Calculations with PET-MAD-S 1.6 in UPET are used to find at which pressure the mean nearest-neighbour distance of TaPbSe2 (P-6m2) equals 2.690 Å, within 0.002 Å. Calculations are available only at 0, 1, 2, 3 and 4 GPa.

The first run, at 0 GPa, gives 2.714 Å.

So far the value is too high. It is known that pressure usually brings the atoms closer together, and this points to 2 GPa as the next setting. The calculation there gives 2.691 Å. The target is reached within the tolerance, and the search finishes here.